This search determines the thickness of a film with (001) faces that brings the density of states near the Fermi level of Pd (fcc) to 2.124 states/eV per atom (tolerance 0.002 states/eV per atom). Each run is a PBEsol calculation in SIESTA. Runs are available only at 3.9, 7.8, 11.6 and 15.5 Å.

The first run, at 3.9 Å, gives 2.066 states/eV per atom. A run at one limit of the range gave a value that is too low. The search can only move inward from there. Next comes 11.6 Å, with a result of 2.129 states/eV per atom. Since the runs at 3.9 Å and 11.6 Å bracket the target, 7.8 Å is tried next and gives 2.125 states/eV per atom. The search is complete after three runs, since this value is within the tolerance.